Target: a band gap of 4.22 eV for LiI (rock salt), within 0.02 eV. Setting varied: pressure. Method: LDA in GPAW 26.7.0. Before these calculations, all structures had been relaxed with r2SCAN. For this question, the choice is limited to 0, 0.5, 1 and 2 GPa, since those are the only settings at which runs are possible.

At 0 GPa, the result is 4.03 eV. Starting from an extreme setting, the first result was too low. Settings on that side are exhausted by definition, so we move inward to 1 GPa. The result there is 4.21 eV. That meets the target within the tolerance, which ends the search after two runs.